# Screening crystals that contain silicon for a specified density

Using MACE-MPA-0 in MACE 0.3.16, we calculate the density of 11 crystals that contain silicon one after the other until one reaches 12.482 g/cm³ within 0.100 g/cm³. We know the mean atomic mass of all candidates in advance, as the table below shows.

```
candidate    structure  mean atomic mass (u)
PtSi             P2_13                111.58
Si11Ge            Pmm2                 31.80
ScVSi2Ge2         Amm2                 49.55
Si4Ge4Sn3Pb         Cm                 80.52
Si9Sn5             R3m                 60.45
VSi2            I4/mmm                 35.70
MoSi7C8            R3m                 24.29
CoRuSi4         P4/mmm                 45.39
Ti3SiO8           Cmmm                 24.97
Mg3SiSe           P3m1                 35.99
ZrSi4SnC4         Imm2                 37.03
```

Earlier results for crystals that contain silicon show that those with a higher mean atomic mass mostly have a higher density. This guides the choice of candidates.

1. We begin with MoSi7C8, which gives 3.738 g/cm³.
2. The value lies below the target. We therefore choose PtSi, with a higher mean atomic mass of 111.58 u, and obtain 12.488 g/cm³.

With this crystal the search reaches its goal. It takes two runs in all.